I tried to determine the shear strain between [001] and [110] at which Ta (bcc) reaches a Fermi velocity of 6.133 ×10⁵ m/s, allowing a deviation of 0.005 ×10⁵ m/s. All runs were done with r2SCAN in the unnamed code. Runs were possible only at 0, +1.12, +2.25 and +3.38 %, so I had to choose from these values.

For a starting point I chose +1.12 %. This gave 6.116 ×10⁵ m/s. The value was below the target, but with only one run I did not know in which direction to change the setting. I therefore tried +3.38 % next and got 6.028 ×10⁵ m/s. Since the value moved away from the target, I turned around and tried 0 %, which gave 6.135 ×10⁵ m/s. The result is within the tolerance, which ended the search after three runs. If I interpolate between the runs, exactly 6.133 ×10⁵ m/s would be reached at about +0.12 %.

The table below lists all of my runs in the order I made them.

```
strain (%),mean Fermi velocity (×10⁵ m/s)
1.12,6.116
3.38,6.028
0,6.135
```